Let me now determine at which biaxial strain in the (001) plane the mean nearest-neighbour distance of Ta5Si3 (I4/mcm) equals 2.571 Å to within 0.002 Å. I calculate it with PET-OMAD-S, running UPET 0.3.1. Keep in mind that the only settings I am able to compute are 0, +0.8, +1.6 and +2.4 %.

The first run, at 0 %, gives 2.550 Å.

Since the value is too low and stretching a crystal usually moves its atoms apart, I shift to +1.6 %. The result there is 2.572 Å.

That is within the tolerance, so I stop here.